Calculations with PBEsol in VASP 6.6.1 are used to find the strain along [0001] under uniaxial stress at which the volume per atom of InAlN2 (P3m1) comes to 12.87 Å³, to within 0.01 Å³. Calculations are available only at -1, -0.5, 0, +0.5 and +1 %.

The first run, at +1 %, gives 12.97 Å³. So far the result is too high. It is known that stretching a crystal usually gives it more volume. The search therefore moves to +0.5 %, and the result there is 12.93 Å³.

The target has not yet been reached, although the last step went the right way. The next calculation is carried out beyond the previous setting, at 0 %, giving 12.90 Å³. A straight line through the last two runs reaches the target at about −0.50 %. The nearest available setting lies at −0.5 %, where the result is 12.87 Å³. The value is thus close enough to the target of 12.87 Å³, and the search concludes.